**Search over biaxial strain in the (111) plane for a given maximum atomic spin moment of MnCo (CsCl type)**

The question is which biaxial strain in the (111) plane brings the maximum atomic spin moment of MnCo (CsCl type) to 2.895 μB, with a tolerance of 0.008 μB. It is answered with LDA calculations in CP2K. No runs can be made at settings other than -3, -1.5, 0, +1.5 and +3 %.

The initial run is at -3 %. It gives 2.779 μB. Starting from an extreme setting gave a value that is too low. That leaves settings on one side only, and the next run, with -1.5 %, gives 2.816 μB. The linear estimate from the last two runs is about +1.7 %. The closest setting that can be run is +1.5 %, and it gives 2.892 μB. With this result the target of 2.895 μB is met within the tolerance, after three runs in total.